In this exercise we ask at which biaxial strain in the (001) plane the in-plane stress of Pt2SnPb7 (Cm) reaches 0.41 GPa, within 0.07 GPa. We answer the question with PET-OMAD-S calculations in UPET 0.3.1. For this task, the runs have been set up at -1, -0.5, +0.5 and +1 % and at no other settings.

At +1 %, where we start, the calculation gives 0.73 GPa. Since the value is too high and more stretching needs more tensile stress, there is no need to test settings on the other side. The next run, at +0.5 %, produces 0.37 GPa.

Since the value now falls within the tolerance, no further runs are needed, and the search finishes after two runs. Interpolated between the runs, the setting for exactly 0.41 GPa comes out at around +0.556 %.